## Finding a chosen band gap among crystals that contain sodium

The target is a band gap of 4.68 eV, within 0.20 eV. There are 14 crystals that contain sodium to choose from. Candidates are calculated one by one, using HSE06 in VASP 6.6.1. The crystal structures were relaxed beforehand with PBEsol.

No calculation is needed for the mean atomic mass. It is known for every candidate, as listed.

```
candidate,structure,mean atomic mass (u)
Cs2NaScBr6,Fm-3m,81.32
Na2BH4ClO4,P4/nmm,13.36
NaZr2BiO6,P4/mmm,51.04
Na3AuO,Pm-3m,56.39
BaNa2CdSb2,Pmc2_1,89.87
CsNaNiF6,F-43m,36.51
NaScNCl,R3m,29.35
K7NaSe4,P-43m,51.05
Na8SeS3,Pm-3m,29.92
K3Na3Cu6As4,Cm,54.20
NaNbO3,Pm,32.78
NaAs,P4/mmm,48.96
Na2SrCdSb2,Pmc2_1,81.59
NaBiS2,I4_1/amd,74.02
```

Among crystals that contain sodium, a higher mean atomic mass mostly goes with a smaller band gap. Earlier results show this. We use it to pick the next candidate.

The first candidate is Na3AuO. Its band gap comes out at 1.78 eV.

Too low. The next candidate needs a lower mean atomic mass. That is Na2BH4ClO4, at 13.36 u. Its result is 6.69 eV.

A straight line through the last two results puts the target at a mean atomic mass of about 30.98 u. Among the crystals left, Na8SeS3 comes nearest, at 29.92 u. It gives 3.40 eV.

Use a straight line through the two latest results. It suggests a mean atomic mass of about 23.48 u. The nearest candidate left is NaScNCl, at 29.35 u. It gives 4.72 eV.

This is the crystal we were looking for.